## Selecting a crystal by Debye temperature from crystals that contain cobalt

This section looks among 11 crystals that contain cobalt for one whose Debye temperature lies within 4.0 K of 420.0 K. Each candidate was calculated in turn with EAM in LAMMPS 22 Jul 2025.

Earlier calculations provide the following values of the mean nearest-neighbour distance for the candidates.

\begin{tabular}{lr}
\hline
candidate & mean nearest-neighbour distance (Å) \\
\hline
Co5Cu3 (P-6m2) & 2.511 \\
Fe6CoPt (Amm2) & 2.446 \\
Fe8Co7Pd (P4/mmm) & 2.462 \\
Co3Ni3Pt (R3m) & 2.495 \\
FeCo4 (I4/mmm) & 2.509 \\
Co2Ni3Pd2Pt (Pmm2) & 2.547 \\
Ta5CoMo4 (P4/mmm) & 2.746 \\
Co2NiPt (Cmmm) & 2.548 \\
Co2NiPt (I4/mmm) & 2.548 \\
Fe6CoPt (R-3m) & 2.447 \\
Co3Ni4Pt (P2/m) & 2.479 \\
\hline
\end{tabular}

For crystals that contain cobalt, earlier results indicate that the Debye temperature is mostly lower where the mean nearest-neighbour distance is larger. I chose the candidates accordingly.

I began with Co5Cu3, which gave 379.5 K.

The value was too low. Fe6CoPt (Amm2) has a smaller mean nearest-neighbour distance (2.446 Å) and gave 418.0 K.

Its value matches the target of 420.0 K within the tolerance, so this is the crystal I was looking for.